Using LDA in GPAW 26.7.0, we look for the shear strain between [1-100] and [0001] that brings the band gap of Al5InN6 (P-3m1) to 2.78 eV, allowing a tolerance of 0.02 eV. Calculations are available only at the following settings: 0, +1.8, +3.6 and +5.4 %.

We begin at +1.8 %, where the calculation yields 2.89 eV. Being above the target, this result calls for a second run to fix the direction. At 0 %, the value is 3.01 eV. The last two runs, joined by a straight line, point to roughly +3.5 %. At +3.6 %, the closest setting available, the value is 2.78 eV. The value falls within the tolerance, and the search stops here, having used three runs.